We need the number of layers that brings the band gap of SnO (P4/nmm) to 3.0 eV, within 0.1 eV. Runs are made with LDA in GPAW. The input structures had already been relaxed using PBE+D3(BJ). Results can be obtained only for 1, 2, 3 and 4 layers.

Run 1 at 2 layers gives 1.0 eV. The result falls short. A second setting is needed to see the slope. At 3 layers we get 0.5 eV. The last step went the wrong way. Next is 1 layer, on the other side. It gives 3.0 eV. The result is close enough to 3.0 eV. The search ends here, after three runs.